We looked among 11 crystals of space group P-3m1 for one whose effective electron mass came to 0.211 mₑ, within 0.030 mₑ, calculating one candidate after another with PBEsol in Quantum ESPRESSO 7.5. Below are the candidates together with their band gap, as found in earlier calculations.

| candidate | band gap (eV) |
|---|---|
| Rb4TiPtBr12 | 1.3 |
| Li2ScRhO4 | 1.0 |
| BaPb2S3 | 1.1 |
| Mg3P2 | 1.1 |
| KAu3Se2 | 0.8 |
| ScAl2BiO6 | 1.9 |
| Mg2HgO3 | 0.7 |
| YGa2InO6 | 1.9 |
| K2GeF6 | 6.0 |
| BaMg2Sb2 | 0.8 |
| Cs2PtF6 | 2.6 |

This rule held for crystals of space group P-3m1 in earlier results: those with a larger band gap mostly had a larger effective electron mass. It shaped the order of the search.

The search began with K2GeF6, which gave 0.669 mₑ.

That was too high, so the next candidate had a smaller band gap: Cs2PtF6, with 2.6 eV. It gave 3.373 mₑ.

Contrary to the rule of thumb, Cs2PtF6 took the value further from the target. The band gap alone did not decide the outcome, and the search continued. With the result too high, the next pick was Mg2HgO3, whose band gap was smaller at 0.7 eV. It gave 0.210 mₑ.

With that result, the search had found its crystal after three runs.